The strain normal to the plane of Hf3Mo3Sn2 (R32) is to be brought to -1.340 %, with a tolerance of 0.300 %, by varying the biaxial strain in the (11-20) plane. All values are obtained from SevenNet-l3i5 calculations in SevenNet. The settings at which a calculation may be performed are restricted to -2.4, -1.2, +1.2 and +2.4 %.

The first run, at +2.4 %, gives -2.648 %. It is known that a crystal that is stretched in a plane usually gets thinner across it. With the current value too low, the setting is therefore moved to -1.2 %, and 1.397 % is obtained. A straight-line estimate from the last two runs gives approximately +1.2 %. The nearest possible setting, +1.2 %, is taken, and a value of -1.352 % results. Since this lies within the tolerance, no further run is needed.